Which biaxial strain in the (001) plane gives Mg4TeSe3 (Cm) an in-plane stress of -0.9 GPa? The tolerance is 0.2 GPa. Runs with PBEsol in VASP 6.6.1 settle this. Runs are available only at the following settings: -3, -1.5, +1.5 and +3 %.

A first calculation at -3 % yields -1.9 GPa. The value so far is too low. It is known that more stretching needs more tensile stress. The next setting is chosen on the side this points to. That setting is +1.5 %. It gives 0.8 GPa. The last two runs define a straight line. It meets the target at about -1.3 %. At -1.5 %, the nearest setting, the value is -0.9 GPa. This lies within the tolerance, and the search ends.